**Searching crystals that contain lanthanum for a crystal with the minimum direct gap I need**

The question is which of 15 crystals that contain lanthanum has a minimum direct gap of 3.68 eV, within 0.20 eV. The minimum direct gap is calculated for one candidate at a time with PBE in GPAW 26.7.0. For each candidate, the formation energy is known from previous calculations and is shown below.

```
candidate  structure  formation energy (eV/atom)
LaScAl2O6     P4/mmm                      -3.013
Ba2LaTaO6        R-3                      -3.064
LaMgAlO4        I4mm                      -2.409
LaY3O6            R3                      -3.499
LaTaGe2O8      I-4m2                      -2.240
LaLuO3      P6_3/mmc                      -3.435
KLaSn2O6        Amm2                      -2.100
LaAgSO          P3m1                      -1.740
La2SbClF2       P4mm                      -2.675
NaLaTi2O6     P4/mmm                      -3.015
LaYBr3Cl3        P-6                      -2.196
KSrLaWO6       F-43m                      -2.603
LaLuNb2O8        I-4                      -3.133
NaLaHf2S6       Amm2                      -1.552
LaYO3           P3m1                      -3.430
```

In earlier results for crystals that contain lanthanum, those with a higher formation energy have mostly had a smaller minimum direct gap, and this guides the choice here.

First up is KSrLaWO6, with a result of 2.59 eV. As the result lies below the target, the search continues with LaLuNb2O8, where the formation energy is lower at -3.133 eV/atom, and obtains 3.96 eV. The last two results, joined by a straight line, suggest a formation energy of about -3.025 eV/atom. That makes NaLaTi2O6 the next choice, with -3.015 eV/atom, and it returns 2.18 eV. A linear estimate from the last two results points to a formation energy of roughly -3.114 eV/atom. The nearest remaining crystal is Ba2LaTaO6 (-3.064 eV/atom), and its result is 3.75 eV. This crystal fits the requirement, so no further candidates need to be checked.